## Finding the biaxial strain in the (0001) plane that gives TaAs (WC type) the density I want

The aim is to locate the biaxial strain in the (0001) plane for which the density of TaAs (WC type) comes to 11.6 g/cm³ within 0.1 g/cm³, using PBE in VASP 6.6.1. Keep in mind that the available settings are limited to -3, -1.5, 0, +1.5 and +3 %.

The first run, at 0 %, gives 12.1 g/cm³. The value so far is too high, and since stretching a crystal usually lowers its density, the next setting to try is +1.5 %, which gives 11.8 g/cm³.

A linear estimate from the last two results points to roughly +2.5 %. Running at +3 %, the nearest setting to that, gives 11.6 g/cm³. That is within the tolerance of the target, so the search stops here.